# Adjustment of biaxial strain in the (111) plane toward a set in-plane stress for FeSi (P2_13)

The in-plane stress of FeSi (P2_13) was to be brought to -5.8 GPa, within 1.0 GPa, by choosing the biaxial strain in the (111) plane. Each run used r2SCAN+rVV10 in VASP. Runs were possible only at -2, -1, +1 and +2 %.

The search started at +2 %, which gave 10.1 GPa. The value so far was too high. Since more stretching needs more tensile stress, the next run used +1 %, which gave 5.3 GPa. A straight line through the two latest runs gave about -1.3 % for the target, so the next run was at -1 %, the closest available. It gave -5.8 GPa. The result fell inside the tolerance, so no further runs were made. The search took three runs.

For reference, each run is listed below in order of execution.

```
strain (%),in-plane stress (GPa)
2,10.1
1,5.3
-1,-5.8
```